At which pressure does the maximum zone-centre phonon frequency without LO shift of BN (wurtzite) reach 1115.97 cm⁻¹, within 0.80 cm⁻¹? Calculations with PBE in ABINIT answer this. Runs are possible only at 0, 2, 4 and 8 GPa.

At 0 GPa, the first run yields 1113.80 cm⁻¹. The first run sat at the edge of the available settings. Its value came out too low. All remaining candidates lie on one side, and 2 GPa is next. It yields 1117.55 cm⁻¹. Neither 0 GPa nor 2 GPa gives a result within the tolerance. Their results lie on either side of 1115.97 cm⁻¹. Of the two, 2 GPa comes closer, with 1117.55 cm⁻¹. A straight line through both results meets the target at about 1.2 GPa.